The task here is to find the strain along [100] under uniaxial stress that brings the uniaxial stress of Sn4PbSe5 (I4/mmm) to 1.30 GPa, with a tolerance of 0.10 GPa. The answer comes from calculations with PBE using CP2K 2026.2. Calculations are available only at the following settings: -2.4, -1.2, +1.2 and +2.4 %.

We start at −1.2 % and obtain −0.72 GPa.

The value so far is too low. Since more stretching needs more tensile stress, the next setting should lie on the side this indicates, so we try +2.4 %. It gives 1.23 GPa. This lies close enough to the target, and we stop here.